## On the biaxial strain in the (001) plane needed for a given volume per atom in Lu2SiO5 (P2_1/c)

Calculations with PBE in VASP are used to find at which biaxial strain in the (001) plane the volume per atom of Lu2SiO5 (P2_1/c) comes to 12.204 Å³, within 0.002 Å³. Runs could be performed at -2.25, -1.5, -0.75 and 0 % and at no other settings.

At 0 %, the first run yields 12.393 Å³. Here the value was too high, and stretching a crystal usually gives it more volume. The next setting chosen on that basis was -0.75 %, giving 12.290 Å³. By a linear estimate from the last two runs, the target lies at about -1.38 %. At -1.5 %, the nearest setting available, the value is 12.207 Å³. Going further in the same direction, a run at -2.25 % gives 12.199 Å³. In the end, none of the available settings is suitable. The target of 12.204 Å³ sits between the results of -2.25 % and -1.5 %, neither of which is close enough. The best available is -1.5 %, at 12.207 Å³, while linear interpolation points to about -1.78 %.